Target: a maximum zone-centre phonon frequency without LO shift of 397.59 cm⁻¹ for SiGe2 (I-4m2), within 0.90 cm⁻¹. Calculations with r2SCAN in GPAW search over biaxial strain in the (001) plane. Available settings for runs: -1, 0, +1 and +2 %, and none in between.

The first run, at 0 %, gives 409.85 cm⁻¹. The value exceeds the target, and the right direction is not yet clear. At +1 %, the result is 403.81 cm⁻¹. On a straight line through the last two points, the target lies at about +2.0 %. A run at the nearest setting, +2 %, gives 397.85 cm⁻¹. That is close enough to 397.59 cm⁻¹, within tolerance, so no further run is made.